A crystal is sought among 14 crystals of space group Fm-3m whose volume per atom lies within 1.00 Å³ of 20.51 Å³. The candidates are calculated in turn with SevenNet-0, run in SevenNet 0.13.0.

For all candidates the mean atomic mass is known in advance:

```
candidate	mean atomic mass (u)
CsRbSb2O6	55.8
Sr2HfTiO6	49.8
K3Bi	81.6
Na3ScI6	87.5
La2ZrFeS6	61.7
AlW3	144.6
HfSnPb2O6	80.8
Y2TiAlO6	34.9
Ba2CaIrO6	60.3
La2AlFeO6	45.7
Ca2ZrHfO6	44.6
Sr2ZrSnO6	48.1
ZrMnF6	32.5
Ag2SeBr6	86.0
```

For crystals of space group Fm-3m, earlier results indicate that a higher mean atomic mass mostly goes with a larger volume per atom. The search uses this relation.

The search begins with Ag2SeBr6, and the result is 29.20 Å³.

This is too high, so a crystal with a lower mean atomic mass is taken next: Ba2CaIrO6, with 60.3 u. It gives 15.16 Å³.

Joining the last two results by a straight line gives a mean atomic mass of about 70.1 u for the target. Among those left, La2ZrFeS6 is closest, at 61.7 u, and it gives 20.60 Å³.

The search ends here after three runs: this crystal meets the target.